Target: a density of 2.32 g/cm³ (tolerance 0.01 g/cm³) for NaNO3 (R-3c), adjusted through the biaxial strain in the (0001) plane. Method: PBEsol, VASP 6.6.1. Within this data set, the setting takes the values -2.4, -1.2, 0, +1.2 and +2.4 % only.

At 0 %, the first calculation yields 2.28 g/cm³. It is known that stretching a crystal usually lowers its density. As the value so far is too low, the next run used -1.2 % and yielded 2.30 g/cm³.

Drawing a straight line through the last two points places the target at about -2.4 %. The run at -2.4 %, the nearest available setting, gives 2.32 g/cm³. With this result inside the tolerance, the search is complete. It required three runs.

The runs described above are listed below in the order in which they were performed.

```
strain (%)  density (g/cm³)
0                      2.28
-1.2                   2.30
-2.4                   2.32
```